At which biaxial strain in the (001) plane does the mean nearest-neighbour distance of Ta3NbO10 (Cm) reach 1.950 Å, within 0.002 Å? Calculations with PET-OMat-S+D3(BJ) in UPET answer this. The available runs use -1.6, -0.8, 0, +0.8 and +1.6 %, and nothing lies in between.

The search begins at 0 %, which gives 1.942 Å.

The current result is too low. Since stretching a crystal usually moves its atoms apart, the next run moves to +0.8 %, which gives 1.949 Å.

The search ends here, since the result matches 1.950 Å within the tolerance.